Which of 13 crystals of space group Amm2 has a formation energy of -2.369 eV/atom, within 0.050 eV/atom? The formation energy is calculated with PBEsol in the unnamed code, one candidate at a time. From earlier calculations, the mean nearest-neighbour distance is already known for each candidate:

\begin{tabular}{lr}
\hline
candidate & mean nearest-neighbour distance (Å) \\
\hline
K2TiMoO6 & 1.9684 \\
Ti3Ag5 & 2.7928 \\
TiTaGe2 & 2.6976 \\
Al4CoNiPt2 & 2.5104 \\
WMoSi2Ge2 & 2.6246 \\
Al3Fe2Ni3 & 2.4284 \\
TaNbVN3 & 2.1439 \\
Zn7HgTe2Se6 & 2.4732 \\
GaCu4Ag2Sn & 2.5852 \\
AgAu2PdPt2 & 2.7726 \\
Nb6PbS16 & 2.3833 \\
V3Rh5 & 2.6068 \\
MgZnH3F & 1.8304 \\
\hline
\end{tabular}

To pick the next candidate, we use a trend seen in earlier results for crystals of space group Amm2: a larger mean nearest-neighbour distance mostly comes with a higher formation energy.

First, GaCu4Ag2Sn is calculated, giving 0.001 eV/atom.

Since the result is too high, we pick a crystal with a smaller mean nearest-neighbour distance, namely K2TiMoO6 (1.9684 Å), and get -2.357 eV/atom.

This crystal matches the target of -2.369 eV/atom within the tolerance, so it is the one we were looking for.